The task is to pick from 12 crystals of space group P4/mmm the one whose volume per atom comes within 0.1 Å³ of 16.3 Å³. Calculations with PBE in CP2K 2026.2 are run for one candidate at a time. The table below gives the mean atomic mass of each candidate, which is known in advance.

```
candidate   mean atomic mass (u)
Ca3ZrTi2O9                  30.1
CrMoO6                      30.5
Ti2PN                       35.2
TiAl2W                      71.4
TiNbPb2O6                   65.1
AlCu                        45.3
AlCu3                       54.4
TaW2Mo                     161.1
Sr3Hf2SnO9                  58.8
VWGe4                       87.6
CoRuSi2                     54.0
Hf2Fe4SnC                   88.9
```

To guide the choice, we use what earlier results for crystals of space group P4/mmm show, namely that a higher mean atomic mass usually comes with a larger volume per atom.

First we calculate Ti2PN and obtain a volume per atom of 12.7 Å³. That falls short, so we pick a candidate with a higher mean atomic mass, namely Hf2Fe4SnC (88.9 u), which yields 13.3 Å³. Since the result is too low, we choose TaW2Mo, whose mean atomic mass of 161.1 u is higher. The calculation gives 16.4 Å³. We have therefore found the crystal we were looking for, after three runs in total.